We look for the pressure at which BaTiO3 (R3m) has a Debye temperature of 670.3 K. A deviation of up to 10.0 K is accepted. The calculations use PET-OMAD-S in UPET 0.3.1. We can run calculations at the following settings only: 0, 4, 8 and 16 GPa.

At 0 GPa, the first run gives 423.3 K. The first run was made at a setting at one end of the range, and its value was too low, so only settings on one side remain. The next run therefore uses 4 GPa, which gives 475.3 K. A linear estimate from the last two runs puts the target near 19.0 GPa. The closest setting that can be used is 16 GPa. The run there gives 669.7 K. The result falls inside the tolerance. The search is complete.

Here is the complete list of runs described above. They appear in the order in which they were carried out.

```
pressure (GPa)  elastic Debye temperature (K)
0                                       423.3
4                                       475.3
16                                      669.7
```